Finding a crystal with a target volume per atom among crystals that contain tellurium

Among 12 crystals that contain tellurium, we look for a volume per atom of 30.95 Å³, within 0.40 Å³, by computing one candidate at a time with PBE in VASP 6.6.1.

The candidates and their known mean atomic mass are as follows.

| candidate | mean atomic mass (u) |
|---|---|
| MgHgTe2 (P3m1) | 120 |
| TiWTe8 (P422) | 125 |
| ScSbTe3 (Cc) | 110 |
| HgPb2TeSe2 (Immm) | 150 |
| Mo4Te3 (R-3m) | 110 |
| Sn3PbTe4 (Pm-3m) | 134 |
| Mg6TeSe2S3 (P3m1) | 44 |
| Na2BiSbTeS3 (Cm) | 75 |
| Mg5TeSe2S2 (R3m) | 47 |
| Mg5Te3Se2 (C2/m) | 66 |
| Zn2Cd4Te3Se3 (Cm) | 100 |
| MnCdTeSe (I-4m2) | 93 |

For crystals that contain tellurium, a higher mean atomic mass mostly goes with a larger volume per atom in earlier results. We use this trend to choose the next candidate.

Our first calculation, for MgHgTe2, gives 35.68 Å³.

The value exceeds the target. We therefore choose MnCdTeSe, whose mean atomic mass is lower at 93 u, and obtain 30.71 Å³.

This crystal is therefore the one we look for, and the search ends.